Search over pressure for a prescribed density in ScRu (CsCl type)

Target: a density of 8.152 g/cm³ (tolerance 0.030 g/cm³) for ScRu (CsCl type), adjusted through the pressure. Method: TPSS, VASP 6.6.1. Calculations are available only at 0, 4, 8, 12 and 16 GPa.

Starting at 4 GPa, the calculation gives 7.647 g/cm³. Because pressure raises the density and the present value is too low, setting 8 GPa was taken next. It gave 7.821 g/cm³.

A linear estimate based on the last two runs gives about 15.6 GPa. Of the available settings, 16 GPa is closest. It yields 8.139 g/cm³. This meets the target within the tolerance, so the search terminates.

All runs are summarized in the table below, in the sequence in which they were carried out.

| pressure (GPa) | density (g/cm³) |
|---|---|
| 4 | 7.647 |
| 8 | 7.821 |
| 16 | 8.139 |